FePd (P4/mmm): setting the mean nearest-neighbour distance through the choice of thickness of a film with (110) faces

To find the thickness of a film with (110) faces at which FePd (P4/mmm) has a mean nearest-neighbour distance of 2.639 Å (within 0.003 Å), I ran a series of MEAM calculations in LAMMPS. The available settings are limited to 3.8, 7.7, 11.5 and 15.3 Å, so the answer has to be taken from among these.

At 3.8 Å, the calculation gives 2.579 Å.

Since the starting point was an extreme setting and the result was too low, the search can only move in one direction. The next candidate is 11.5 Å, and it yields 2.631 Å.

Still short of the target, though moving the right way. A run further along, at 15.3 Å, gave 2.639 Å.

This meets the target within the tolerance. The search is complete after three runs.